**Adjusting the biaxial strain in the (0001) plane to reach a target volume per atom in MgZn4O5 (R3m)**

At which biaxial strain in the (0001) plane does the volume per atom of MgZn4O5 (R3m) reach 11.44 Å³, within 0.02 Å³? To answer this I ran calculations with rigid-ion Morse in LAMMPS 22 Jul 2025. As it stands, we can compute results at -2.25, -1.5, -0.75 and 0 % and at no other settings.

A first run at −0.75 % gave a value of 11.64 Å³.

With the result too high, I relied on the fact that stretching a crystal usually gives it more volume. That points towards −2.25 %, which gave 11.44 Å³.

As this is within the tolerance, no further runs were needed. The search took two runs in total.